Question: at which biaxial strain in the (001) plane does the density of ZrO2 (P4_2/nmc) reach 5.77 g/cm³, within 0.02 g/cm³? We answer this with PBE calculations in VASP. Runs are only possible at -1.5, 0, +1.5 and +3 %.

Run 1 is at 0 % and gives 5.91 g/cm³. The last result is too high. The relevant physics is that stretching a crystal usually lowers its density. +1.5 % lies on the side this suggests. Its result is 5.76 g/cm³. This matches 5.77 g/cm³ within the tolerance. No further runs are needed.